### Searching among crystals that contain indium for a crystal with a chosen elastic constant C12

Among 10 crystals that contain indium, the aim is to find a crystal with an elastic constant C12 of 139 GPa, within 4 GPa. Each candidate is calculated in turn, using PBEsol in the unnamed plane-wave code.

For each candidate, the mean nearest-neighbour distance is known from previous calculations. The values are as follows.

```
candidate	mean nearest-neighbour distance (Å)
GaIn2As3 (P3m1)	2.542
GaIn2Sb3 (I-4m2)	2.745
GaInN2 (P4/mmm)	2.233
In7Sb2As4P (R3m)	2.642
ZnIn2 (fluorite)	2.816
Sc2Ga5InN8 (P-42m)	1.988
Ga3In2As2P3 (R3m)	2.423
In2Rh (P4/mmm)	2.728
AlInCdO4 (R3m)	1.995
ScAl2InO6 (R3)	1.923
```

The choice is guided by earlier results for crystals that contain indium, where the elastic constant C12 is mostly lower when the mean nearest-neighbour distance is larger. Starting the search, ScAl2InO6 is calculated first and gives 167 GPa. With the last result too high, AlInCdO4 is chosen next for its larger mean nearest-neighbour distance of 1.995 Å. Its calculation gives 120 GPa. A straight line through the last two results puts the target at a mean nearest-neighbour distance of about 1.966 Å. Of the remaining candidates, Sc2Ga5InN8 comes closest with 1.988 Å, and it gives 140 GPa. This crystal satisfies the target within the tolerance, which ends the search after three runs.